Which thickness of a film with (10-10) faces brings the minimum direct gap of InP (wurtzite) to 1.242 eV, give or take 0.030 eV? Runs with RPBE+D3 in VASP 6.6.1 settle it. Before these calculations, the crystal structures were relaxed with LDA. The available runs cover 3.6, 7.1, 10.7 and 14.2 Å and nothing in between.

The search opens at 3.6 Å, where the result is 1.872 eV. The search began at one boundary of the settings, where the value proved too high. Moving to the only side left, it tries 10.7 Å and finds 1.228 eV. With the target reached within the tolerance, no further runs are needed. In total the search took two runs.